Among 8 films that contain indium, which one has a surface energy of 0.64 J/m² to within 0.01 J/m²? I find out by calculating candidates one by one with PET-OMat-S+D3(BJ), in UPET 0.3.1.

From earlier calculations, the candidates have the mean nearest-neighbour distances shown here.

```json
[
  {"candidate": "InN(10-10)", "crystal structure": "wurtzite", "film": "9.3 Å", "mean nearest-neighbour distance (Å)": 2.1125},
  {"candidate": "GaInAsP(010)", "crystal structure": "Cm", "film": "4.1 Å", "mean nearest-neighbour distance (Å)": 2.3989},
  {"candidate": "In3SbP2(11-20)", "crystal structure": "P3m1", "film": "8.7 Å", "mean nearest-neighbour distance (Å)": 2.5950},
  {"candidate": "LiInTe2(11-20)", "crystal structure": "P3m1", "film": "4.6 Å", "mean nearest-neighbour distance (Å)": 2.7108},
  {"candidate": "In2SbP(11-20)", "crystal structure": "P3m1", "film": "4.4 Å", "mean nearest-neighbour distance (Å)": 2.5924},
  {"candidate": "AlInSe3(11-20)", "crystal structure": "R3c", "film": "10.0 Å", "mean nearest-neighbour distance (Å)": 2.4898},
  {"candidate": "AlInP2(010)", "crystal structure": "Pmc2_1", "film": "13.8 Å", "mean nearest-neighbour distance (Å)": 2.4114},
  {"candidate": "Ga4InSbAs4(11-20)", "crystal structure": "R3m", "film": "4.1 Å", "mean nearest-neighbour distance (Å)": 2.4710}
]
```

I choose candidates with the help of earlier results for films that contain indium: in these, the mean nearest-neighbour distance and the surface energy mostly move in opposite directions, so a larger mean nearest-neighbour distance points to a lower surface energy.

Beginning with AlInSe3(11-20), I get 0.47 J/m².

That is too low, so I turn to a crystal with a smaller mean nearest-neighbour distance: GaInAsP(010), whose mean nearest-neighbour distance is 2.3989 Å. It gives 0.61 J/m².

Too low. I therefore pick InN(10-10), whose mean nearest-neighbour distance is smaller at 2.1125 Å, and obtain 1.49 J/m².

After three runs, I have not found a suitable crystal. The results and the search rule place the mean nearest-neighbour distance of the wanted crystal between 2.1125 Å and 2.3989 Å, and no candidate left untried lies in that interval. The nearest value I obtained was 0.61 J/m², for GaInAsP(010).